**Determination of the biaxial strain in the (0001) plane at which MoP (WC type) attains a prescribed mean nearest-neighbour distance**

The following question is considered: at which biaxial strain in the (0001) plane is a mean nearest-neighbour distance of 2.4688 Å obtained for MoP (WC type), within 0.0020 Å? It is answered by calculations with PBE in Quantum ESPRESSO 7.5. The settings open to calculation are restricted to -2, -1, 0, +1 and +2 %.

The starting point is 0 %, for which 2.4609 Å is found. Because the current result is too low and stretching a crystal usually moves its atoms apart, the search proceeds to +2 %. The value found there is 2.4776 Å. If the last two runs are joined by a straight line, the target is reached at about +0.9 %. The nearest setting that can be used is +1 %, where the value is 2.4691 Å. With this result the target of 2.4688 Å is reached within the tolerance, and the search is ended.